Goal: among 8 crystals with the antifluorite structure, find one whose bulk modulus is 44.5 GPa within 1.0 GPa. Calculations use r2SCAN+D3(BJ) in GPAW, one crystal at a time.

The table lists the mean nearest-neighbour distance of each candidate from earlier calculations.

| candidate | mean nearest-neighbour distance (Å) |
|---|---|
| Li2S | 2.45 |
| Li2Te | 2.80 |
| Rb2Se | 3.46 |
| Rb2S | 3.34 |
| Mg2Pb | 2.94 |
| Li2Se | 2.58 |
| Rb2Te | 3.67 |
| Mg2Sn | 2.91 |

In crystals with the antifluorite structure, a lower bulk modulus mostly goes with a larger mean nearest-neighbour distance, according to earlier results. This guides the search.

1. We calculate Rb2S first and get 18.6 GPa.
2. Below target. Li2Se has a smaller mean nearest-neighbour distance, 2.58 Å, and gives 36.9 GPa.
3. This is too low, so we pick a crystal with a smaller mean nearest-neighbour distance: Li2S, at 2.45 Å. It gives 43.7 GPa.

That is the crystal we were after. The search ends.